I want to find, among 13 crystals of four elements, one with a maximum zone-centre phonon frequency without LO shift of 336.49 cm⁻¹, within 20.00 cm⁻¹. I compute the candidates one after another with LDA in the unnamed plane-wave code. Earlier calculations give the following volume per atom for the candidates.

```
candidate	structure	volume per atom (Å³)
AlGa4In3As8	R3m	24.007
SrSn2PbO6	P4/mmm	13.057
Sr2TaBiO6	I4/m	14.194
CsPbBr2Cl	P4/mmm	36.989
ZrHfSi2O8	I-4m2	10.572
AlGa3SbN3	Pmm2	15.146
Ba2HfTiO6	Fm-3m	13.038
Sr2HfPbO6	I4/m	13.615
Nb2PtIrMo4	Pm	15.423
YSc2In2N5	Imm2	12.064
Ti2Fe4SnC	P4/mmm	11.109
ZnCdTeSe	R3m	27.020
Cs2GeI5Br	I4mm	36.658
```

Among crystals of four elements, a larger volume per atom has mostly gone with a lower maximum zone-centre phonon frequency without LO shift in earlier results. I let this guide my choice. My first calculation is for CsPbBr2Cl. It gives 152.85 cm⁻¹. With the result below the target, I go to a smaller volume per atom and calculate ZnCdTeSe (27.020 Å³). It gives 190.85 cm⁻¹. Too low. The next candidate has a smaller volume per atom: AlGa4In3As8 (24.007 Å³). The result is 349.51 cm⁻¹. This is the crystal sought. The search is complete.